Picking a crystal by its interlayer binding energy from among sheets that contain gallium

The task: find among 13 sheets that contain gallium one whose interlayer binding energy is 0.277 J/m², within 0.002 J/m². I worked through the candidates one at a time with PBE+D3(BJ) in GPAW. Before choosing, it helps to look at the layer spacing of the candidates, which earlier calculations have already supplied. The table below gathers them.

```
candidate                          form  layer spacing (Å)
Ga2TeSe      parallel, Se over a hollow               8.13
Ga2SeS          turned 180°, Se over Ga               7.88
GaS        turned 180°, S over a hollow               7.71
GaTe            turned 180°, Te over Ga               8.37
GaInSe2            parallel, Se over In               8.16
GaInTeSe     parallel, Se over a hollow               8.38
GaTlTeSe     parallel, Te over a hollow               8.24
GaInTe2         turned 180°, Te over In               8.59
GaInSeS            parallel, Se over Ga               8.09
GaInS2           turned 180°, S over In               7.95
GaSe         parallel, Se over a hollow               7.96
GaCBr           turned 180°, Br over Ga              10.21
GaSbSe2S        turned 180°, Se over Sb               9.20
```

To pick the next candidate, I leaned on a pattern seen in earlier results for sheets that contain gallium: where the layer spacing is larger, the interlayer binding energy is mostly higher as well.

First up is Ga2TeSe, with an interlayer binding energy of 0.297 J/m².

That is too high, so next comes a crystal with a smaller layer spacing: GaS, with 7.71 Å. It gives 0.278 J/m².

With this, the search is over: this crystal is the one I was after.